For KInTe2 (I4/mcm), a band gap of 0.923 eV is wanted, within 0.020 eV. The share of K replaced by Na that gives it is found from PBEsol calculations in VASP. The runs are limited to 0, 25, 50, 75 and 100 %.

The starting point is 75 %. There, 0.604 eV is found. This is too low. From one run, the direction is not known. So a second run is made at 25 %. It gives 0.789 eV.

The target is approached but not reached. A run further on, at 0 %, gives 0.909 eV. This lies within the tolerance of the target. The search is finished after three runs.